Among 13 crystals that contain gallium, we look for a minimum direct gap of 3.223 eV, give or take 0.100 eV. The candidates are calculated one after another using LDA in GPAW 26.7.0.

For every candidate, the mean atomic mass is already known and listed here.

\begin{tabular}{lrr}
\hline
candidate & structure & mean atomic mass (u) \\
\hline
ZnGa2Te4 & I-4 & 102 \\
Ga4As3P & P-43m & 67 \\
GaBN2 & P3m1 & 27 \\
YGaN2 & I-42d & 47 \\
AlGaIn2S6 & P-6m2 & 52 \\
Al2Ga2As3P & Pm & 56 \\
GaP & R-3m & 50 \\
Ga2Te3 & Cc & 104 \\
GaInO3 & R3c & 47 \\
Al5GaN6 & P3m1 & 24 \\
Al3GaAs3P & Pm & 51 \\
Al2GaP3 & I-4m2 & 36 \\
GaInSe2 & P-3m1 & 86 \\
\hline
\end{tabular}

We let earlier results for crystals that contain gallium guide the choice. In those, the ones with a higher mean atomic mass mostly have a smaller minimum direct gap.

For Ga2Te3, the first candidate, we obtain 0.514 eV. The value falls short, so we look for a lower mean atomic mass. Al2GaP3 has 36 u and gives 1.704 eV. Too low. We move to Al5GaN6, whose mean atomic mass is lower at 24 u, and get 3.638 eV. Linear estimate from the last two results: a mean atomic mass of about 27 u. The nearest remaining candidate is GaBN2, with 27 u, and it gives 3.246 eV. This is close enough, so the search ends with this crystal after four runs.